The question was which of 13 crystals that contain magnesium has a maximum zone-centre phonon frequency without LO shift of 444.2 cm⁻¹, to within 30.0 cm⁻¹. I calculated the maximum zone-centre phonon frequency without LO shift for one candidate at a time with r2SCAN in the unnamed code. The mean atomic mass of every candidate is already known and is listed below.

\begin{tabular}{lrr}
\hline
candidate & structure & mean atomic mass (u) \\
\hline
MgTe & wurtzite & 76 \\
MgSe & rock salt & 52 \\
MgV2O6 & C2/m & 25 \\
Li2Mg & cubic Laves & 13 \\
MgCd5Se6 & P3m1 & 88 \\
MgTaNbO6 & P-42\_1m & 44 \\
MgS & P3m1 & 28 \\
CsMgF3 & cubic perovskite & 43 \\
MgZn2HgTe4 & P-4m2 & 108 \\
MgSnSe3 & R-3 & 76 \\
Mg2Si & antifluorite & 26 \\
Mg3TeS2 & P3m1 & 44 \\
MgBe2N2 & P-3m1 & 14 \\
\hline
\end{tabular}

Past results for crystals that contain magnesium show the mean atomic mass and maximum zone-centre phonon frequency without LO shift moving in opposite directions for the most part, with a higher mean atomic mass generally meaning a lower maximum zone-centre phonon frequency without LO shift. That shaped the order of the search.

For CsMgF3, the first candidate, the maximum zone-centre phonon frequency without LO shift came out as 302.7 cm⁻¹.

Too low, so I moved to a crystal with a lower mean atomic mass, namely MgS (28 u), which gave 425.1 cm⁻¹.

So this is the crystal in question, and the search ended after two runs.